One at a time, candidates from 13 crystals of space group Pmm2 that contain oxygen are calculated with rigid-ion Morse in LAMMPS 22 Jul 2025, until one shows a density of 6.2 g/cm³ within 0.1 g/cm³.

For each candidate, the mean atomic mass is already known:

| candidate | mean atomic mass (u) |
|---|---|
| BaCaSn2O6 | 51.1 |
| SiGe3O8 | 31.2 |
| SiGe2SnO8 | 35.0 |
| Ca3ZnO4 | 31.2 |
| BaSr3Sn4O12 | 53.4 |
| Zr3TiO8 | 37.5 |
| Zr4Ti3SnO16 | 36.8 |
| BaCaZr2O6 | 45.6 |
| Ca2ZrSnO6 | 38.6 |
| GeSn3O8 | 46.4 |
| Ba2ZrTiO6 | 51.0 |
| Si3GeO8 | 23.7 |
| Si3SnO8 | 27.6 |

Earlier results for crystals of space group Pmm2 that contain oxygen show that those with a higher mean atomic mass mostly have a higher density. This guides the choice of the next candidate. For the first candidate, SiGe2SnO8, the result is 5.9 g/cm³. Too low, so Ca2ZrSnO6 is tried next, with a higher mean atomic mass of 38.6 u. Its result is 4.7 g/cm³. The result for Ca2ZrSnO6 moved away from the target, against the rule of thumb, so the mean atomic mass is not all that counts. The search continues. To bring the value up, a crystal with a higher mean atomic mass is chosen: BaSr3Sn4O12, at 53.4 u. It gives 6.5 g/cm³. By a linear estimate from the last two results, the target lies near a mean atomic mass of 50.9 u. The closest remaining candidate is Ba2ZrTiO6 (51.0 u), which gives 6.1 g/cm³. This crystal is the one that was looked for, so the search ends after four runs.